**Searching crystals that contain tin for a chosen band gap**

Calculations with HSE06 in VASP are used to find which of 11 crystals that contain tin has a band gap of 1.28 eV. Candidates are taken one by one, and a deviation of up to 0.20 eV is accepted. The structures were relaxed with a different method, PBEsol, before these calculations.

The candidates and their known mean atomic masses are as follows.

```
candidate      structure  mean atomic mass (u)
Si2SnO6             C222                    30
Hf2SiSnO8          I-4m2                    53
BaSrSnO4          Cmc2_1                    58
Hf2GeSnO8           P2/m                    56
Cs2SnPbBr3Cl3       Cmmm                    94
NaSn2BiO6         P4/mmm                    57
GeSnBi2Te5            Cm                   139
SiGeSn2O8           Imm2                    39
Ba2GeSnO6         P4/mmm                    56
Ba4HfTi2SnO12     I4/mmm                    57
Cs2SnCl6           Fm-3m                    66
```

Among crystals that contain tin, a higher mean atomic mass mostly goes with a smaller band gap, according to earlier results. The search uses this as a guide.

First comes GeSnBi2Te5, with a band gap of 0.00 eV. Too low. The search moves to a lower mean atomic mass and takes Cs2SnPbBr3Cl3 (94 u). Its result is 1.34 eV. This crystal is the one that was looked for, and the search ends after two runs.